Which thickness of a film with (100) faces yields the wanted minimum direct gap for GeO2 (rutile)

Task: find the thickness of a film with (100) faces at which the minimum direct gap of GeO2 (rutile) reaches 1.987 eV, within 0.020 eV. Calculations with PBEsol in GPAW 26.7.0 answer this. At 6.6, 8.9, 11.1 and 13.3 Å a run is possible, and at no other setting.

A first calculation at 13.3 Å returns 1.876 eV.

Already at an end of the range, the first run gave a value that is too low. That leaves settings on one side only. Next is 11.1 Å, which gives 1.976 eV. That is within the tolerance of the target, so the search ends.